Matching a required minimum direct gap among crystals of space group Cm

Goal: a minimum direct gap of 1.257 eV, within 0.100 eV, among 11 crystals of space group Cm. Candidates are run singly with PBEsol in VASP.

The table lists the volume per atom of every candidate, taken from earlier calculations.

\begin{tabular}{lr}
\hline
candidate & volume per atom (Å³) \\
\hline
Zn5PbSe3S3 & 22.8 \\
YAl3B2N6 & 10.6 \\
ZnCd6Te6S & 31.7 \\
Si7GeC8 & 10.5 \\
NaLuC4 & 15.0 \\
ScAlGa2In2N6 & 13.0 \\
NaLi7O4 & 8.9 \\
Mg2ZnCdS4 & 22.2 \\
AlGaB2N4 & 8.3 \\
LaSb3O8 & 13.3 \\
Zn3CdTe4 & 29.4 \\
\hline
\end{tabular}

Earlier results for crystals of space group Cm show that those with a larger volume per atom mostly have a smaller minimum direct gap. This guides the choice of the next candidate.

The search starts with NaLuC4: minimum direct gap is 2.865 eV. The value is too high. Zn5PbSe3S3, whose volume per atom is larger at 22.8 Å³, gives 1.497 eV. The result is above target. Next is Zn3CdTe4, with a larger volume per atom of 29.4 Å³, giving 0.960 eV. The search rule, applied to the data collected, narrows the required volume per atom to between 22.8 Å³ and 29.4 Å³. None of the candidates still untested lies inside these limits. Zn5PbSe3S3 came closest, with 1.497 eV. The search is therefore stopped without a crystal that meets the target of 1.257 eV.